The task is to find the biaxial strain in the (001) plane at which Nb2Cr2C3 (I4/mmm) has a density of 6.909 g/cm³, within 0.010 g/cm³. I use PBEsol in VASP for the calculations. For this exercise, runs are possible at 0, +0.8, +1.6 and +2.4 % only.

I start at 0 % and get 7.188 g/cm³. The current result is too high. I use the fact that stretching a crystal usually lowers its density to choose the side, and run +0.8 %. The result is 7.092 g/cm³. I fit a straight line to the last two runs and read off about +2.32 %. The run at +2.4 %, the nearest available setting, gives 6.906 g/cm³. The result lies within the tolerance, so I am done after three runs.